Au (bcc): density as controlled by share of Au replaced by Na

The aim is to find the share of Au replaced by Na at which Au (bcc) has a density of 18.8 g/cm³ (tolerance 0.9 g/cm³). Calculations were run with PBEsol in GPAW 26.7.0. The available settings are limited to 0, 25, 50, 75 and 100 %.

The first run, at 25 %, gives 14.2 g/cm³. As the result falls short of the target and one run cannot indicate the way to go, a further calculation is done at 50 %, with a result of 9.1 g/cm³. The last two runs, joined by a straight line, point to about 2 %. Taking the nearest available setting, 0 %, gives 18.8 g/cm³. The value is accepted, being within the tolerance, and the search ends.